**Searching among crystals that contain zinc for a given bulk modulus**

Which of 13 crystals that contain zinc has a bulk modulus of 103.7 GPa, within 3.0 GPa? To answer this, we calculate the bulk modulus of one candidate after another with SevenNet-0 in SevenNet. The table below lists the formation energy of the candidates, as obtained in earlier calculations.

| candidate | structure | formation energy (eV/atom) |
|---|---|---|
| ZnInNiSb | P3m1 | -0.176 |
| MgZn5Cd2S8 | P3m1 | -0.821 |
| Zn2Cd2SeS3 | P3m1 | -0.677 |
| ZnCd3O4 | P-43m | -1.129 |
| ZnBeS2 | I-42d | -0.937 |
| MgSc4ZnN4F4 | F-43m | -2.127 |
| Zn2SiSnAs4 | Ama2 | -0.162 |
| ZnAgPO4 | I-4 | -1.638 |
| ZnCd2TeSe2 | Imm2 | -0.585 |
| ZnGeAs2 | R3m | -0.131 |
| MgZnSn4O10 | Amm2 | -1.747 |
| MgZn2CdO4 | P3m1 | -1.628 |
| Zn5Te4Se | R3m | -0.526 |

The choice is guided by a tendency seen in earlier results for crystals that contain zinc: a higher formation energy mostly goes with a lower bulk modulus.

We begin with ZnInNiSb, for which the calculation gives 67.8 GPa. Since the value is too low, the next candidate should have a lower formation energy. We choose MgZn5Cd2S8 (-0.821 eV/atom), which gives 61.6 GPa. The rule of thumb fails for MgZn5Cd2S8, whose result lies further from the target. Other factors besides the formation energy must play a part. We continue the search. As the result is too low, we proceed to MgZnSn4O10, whose formation energy of -1.747 eV/atom is lower. The calculation gives 133.0 GPa. A linear estimate from the last two results places the target near a formation energy of -1.367 eV/atom. The closest remaining candidate is ZnCd3O4, with -1.129 eV/atom. It yields 102.0 GPa. The result matches the target of 103.7 GPa within the tolerance, so this is the crystal we were looking for.